At which share of Nd replaced by La does the volume per atom of NdS (rock salt) come to 24.2 Å³, within 0.1 Å³? The question is addressed by calculations with MACE-MPA-0, carried out in MACE. Because the runs were restricted to 0, 25, 50 and 100 %, intermediate settings are not considered here.

Starting at 100 %, the calculation returns 25.4 Å³. Because the opening run at the extreme end of the range already produced a value above the target, the search could move in one direction only. At 25 % the result was 24.2 Å³. That value is acceptable, and the search is complete.